# Adjusting the mean nearest-neighbour distance of Si3N4 (P31c) by biaxial strain in the (0001) plane

At which biaxial strain in the (0001) plane does Si3N4 (P31c) attain a mean nearest-neighbour distance of 1.7342 Å, within a tolerance of 0.0007 Å? Calculations with PBE in Quantum ESPRESSO are used to answer this. Calculations are available only at the following settings: -1, -0.5, 0, +0.5 and +1 %.

A first calculation is carried out at 0 %. It gives 1.7395 Å. At this stage the result is too high. It is known that stretching a crystal usually moves its atoms apart. The search therefore moves to -1 %, where the calculated value is 1.7329 Å. The target is enclosed by the runs at -1 % and 0 %. A calculation at -0.5 %, which lies between them, gives 1.7363 Å. Since -1 % and -0.5 % are neighbours and their results fall on either side of 1.7342 Å without meeting the tolerance, no further setting remains to be tried. Of the two, -1 % comes closest, with 1.7329 Å. Interpolating linearly gives an estimate of about -0.81 %.

For reference, all runs described above are summarised below in chronological order.

```
strain (%),mean nearest-neighbour distance (Å)
0,1.7395
-1,1.7329
-0.5,1.7363
```